The share of S replaced by O at which Hf2SnS6 (single layer) reaches a given band gap

The runs below search for the share of S replaced by O that gives Hf2SnS6 (single layer) a band gap of 1.260 eV, allowing 0.006 eV either way. They were done with PBE in GPAW. Before these calculations, all structures were relaxed with a different method, PBEsol. The data set contains runs for 0, 16.7, 50, 83.3 and 100 %, and for no other settings.

The first run, at 83.3 %, gives 1.279 eV. The value is above the target, and a single run does not show the direction to take. A second run at 50 % gives 1.263 eV. Since this falls within the tolerance, the search is complete.